**Selecting from films that contain titanium by density of states near the Fermi level**

Which of 8 films that contain titanium has a density of states near the Fermi level of 1.057 states/eV per atom, within 0.020 states/eV per atom? We calculate the density of states near the Fermi level candidate by candidate with PBEsol in the unnamed plane-wave code. Earlier calculations give the mean nearest-neighbour distance for every candidate, as the following table shows.

```
candidate           crystal structure                     film  mean nearest-neighbour distance (Å)
LiTiO2(11-20)                    R-3m                    7.2 Å                               1.9506
TiSi(010)                        Pnma                   10.9 Å                               2.4432
TiW2CN2(11-20)                  P-6m2                    4.3 Å                               2.0341
Zr3Ti3SiGe2(10-10)              P-62m                   18.2 Å                               2.6459
Ti3CrN4(010)                     C2/m                    5.9 Å                               1.9661
TiIrO4(010)                      Cmmm                    6.4 Å                               1.9016
Ti2CoCuSb2(11-20)                 R3m                    4.2 Å                               2.4038
Ti20Al9In6(0001)                    –  11 Å, In at the surface                               2.7205
```

For films that contain titanium, earlier results link a larger mean nearest-neighbour distance with a higher density of states near the Fermi level in most cases. The next choice relies on this. For TiSi(010), the first candidate, we obtain a density of states near the Fermi level of 0.554 states/eV per atom. The result lies below the target. We move to a larger mean nearest-neighbour distance and choose Ti20Al9In6(0001) (2.7205 Å), which yields 1.057 states/eV per atom. The result lies within the tolerance. We take this crystal as the answer and end the search.